Search among crystals of space group R3m that contain selenium for a crystal with a set band gap

It is to be found which of 9 crystals of space group R3m that contain selenium reaches a band gap of 1.298 eV to within 0.060 eV. For this, G0W0@PBE calculations in VASP 6.6.1 are run on one candidate at a time. All calculations were performed on structures previously relaxed with PBE+D3(BJ).

Known values of the mean atomic mass are available for every candidate, as listed here.

| candidate | mean atomic mass (u) |
|---|---|
| GaInSeS | 73.9 |
| BiAsTeSe2 | 113.9 |
| GaInTeSe | 97.8 |
| InBiTeSe2 | 121.9 |
| Sc2Te2Se | 84.8 |
| Ga4Se3S | 68.5 |
| GaInSe2 | 85.6 |
| In2TeSe | 109.1 |
| Sb2TeSeS | 96.4 |

The selection is guided by a trend seen in earlier results for crystals of space group R3m that contain selenium: where the mean atomic mass is higher, the band gap is mostly smaller.

1. A first calculation was made for In2TeSe, giving 0.151 eV.
2. The value is too low. The search moves to a lower mean atomic mass. For GaInSeS, with 73.9 u, the result is 1.577 eV.
3. The linear estimate based on the last two results is a mean atomic mass of about 80.8 u. Since Sc2Te2Se, with 84.8 u, comes nearest among the remaining candidates, it was chosen, and 1.334 eV was found.

The result matches the target, 1.298 eV, and this crystal is accepted. The search is completed after three runs.